Tuning RbBSe3 (P2_1/c) to a chosen effective hole mass by varying the biaxial strain in the (100) plane

We want to find the biaxial strain in the (100) plane that brings the effective hole mass of RbBSe3 (P2_1/c) to 1.26 mₑ, give or take 0.01 mₑ, using r2SCAN+D3(BJ) in VASP 6.6.1. Before these calculations, all structures had been relaxed with r2SCAN. Runs can be done at -0.8, 0, +0.8 and +1.6 %, but not at any setting in between or beyond.

A first calculation at 0 % yields 1.20 mₑ. The value is below the target, but one run alone cannot tell us which way to move. A second run at -0.8 % gives 1.14 mₑ. A linear estimate from the last two runs points to about +0.80 %. We use +0.8 %, the nearest setting we can run, and obtain 1.26 mₑ. That falls close enough to 1.26 mₑ, and the search is done.